Finding the biaxial strain in the (001) plane that gives SiGeN2O (Cm) the volume per atom I want

To find the biaxial strain in the (001) plane at which SiGeN2O (Cm) has a volume per atom of 12.710 Å³ (within 0.020 Å³), I ran a series of PBEsol calculations with VASP 6.6.1. Only -1.5, -1, -0.5 and 0 % are available as settings for the runs.

At 0 %, the first result is 12.823 Å³. The value so far is too high, and since stretching a crystal usually gives it more volume, the next setting to try is -1 %, which gives 12.597 Å³. From a straight line through the last two runs, the target should be met at around -0.50 %. The closest setting is -0.5 %, and it gives 12.713 Å³. This is close enough to the target of 12.710 Å³, and the search ends after three runs.